At which biaxial strain in the (0001) plane does the density of Si3Sn2Pb3 (R3m) reach 5.88 g/cm³, within 0.02 g/cm³? Answered by PBE calculations in VASP. Settings other than -2, -1, 0, +1 and +2 % cannot be run.

Start at 0 %, giving 6.04 g/cm³. Because stretching a crystal usually lowers its density and the current value is too high, +2 % is tried next. It gives 5.87 g/cm³. That meets the target of 5.88 g/cm³ within tolerance after two runs. Search complete. Interpolated between the runs, the setting for exactly 5.88 g/cm³ is about +1.88 %.